Choosing the biaxial strain in the (10-10) plane that gives CdPbTeSe (R3m) a wanted density

At which biaxial strain in the (10-10) plane does the density of CdPbTeSe (R3m) come to 7.36 g/cm³, within 0.02 g/cm³? This is answered with calculations in UPET 0.3.1, using PET-OMat-S. The available settings are limited to -2.4, -1.2, 0, +1.2 and +2.4 %.

At −1.2 %, the first run gives 7.54 g/cm³. At this point the value is too high. The relevant fact is that stretching a crystal usually lowers its density. This points to 0 % as the next setting. The run gives 7.45 g/cm³. The last two runs define a straight line. That line meets the target at about +1.2 %. The next run is at the nearest available setting, +1.2 %, and gives 7.36 g/cm³. The result lies within the tolerance. The search took three runs in total.